# Locating the pressure at which ZnSnO3 (R32) attains a prescribed minimum direct gap

We ask what pressure brings the minimum direct gap of ZnSnO3 (R32) to 1.38 eV, allowing a deviation of 0.01 eV. The answer is sought through calculations with PBEsol in VASP. At our disposal are runs at the settings 0, 2.5, 5 and 7.5 GPa and at no others, and it is within this set that the answer has to be found.

The first run, at 0 GPa, gives 1.20 eV. The search began at an end of the available settings, where the result proved too low. With every remaining option on the opposite side, the natural next step was 2.5 GPa, and it produced 1.26 eV. A straight line through the last two runs reaches the target at about 7.5 GPa. The nearest available setting is 7.5 GPa, which gives 1.37 eV. That is close enough to 1.38 eV, so no further run is needed.